# Li2Te (antifluorite): the strain along [111] under uniaxial stress that gives a chosen phonon-limited hole mobility at 300 K across the stress

This section asks which strain along [111] under uniaxial stress gives Li2Te (antifluorite) a phonon-limited hole mobility at 300 K across the stress of 57 cm²/(V s), within 1 cm²/(V s), and answers it with PBEsol calculations in Quantum ESPRESSO. For the mobility, the bands were fitted to HSE06 in VASP, and the electron–phonon couplings come from a GGA in Quantum ESPRESSO. Calculations can be done at -0.5, 0, +0.5 and +1 % and at no other setting.

The first value, obtained at +0.5 %, is 51 cm²/(V s).

Too low as it stands, the result leaves the direction open, so a second run is made at 0 %, giving 48 cm²/(V s).

The wrong direction was taken in the last step, so +1 %, on the other side, is tried next. It yields 57 cm²/(V s).

With this value the target of 57 cm²/(V s) is met, and no further run is needed.